The question here is what biaxial strain in the (100) plane brings the strain normal to the plane of BaSr2Ru3O9 (P4/mmm) to -0.447 %, within 0.070 %. Runs with PBEsol in VASP are used to find it. The settings covered by the runs are -1, -0.5, +0.5 and +1 %. No other settings can be checked with this data.

The first setting tried is +1 %, and the result is -0.651 %. The value so far is too low. Since a crystal that is stretched in a plane usually gets thinner across it, the next run uses -0.5 %, which gives 0.389 %.

From a straight line through the last two points, the target lies at about +0.71 %. The run at +0.5 %, which is closest to that, gives -0.317 %. The results for +0.5 % and +1 % bracket the target of -0.447 %. These are neighbouring settings, and neither gives a result inside the tolerance. The best available is +0.5 %, which gives -0.317 %. Drawing a straight line between the two results, the target would be reached at about +0.69 %.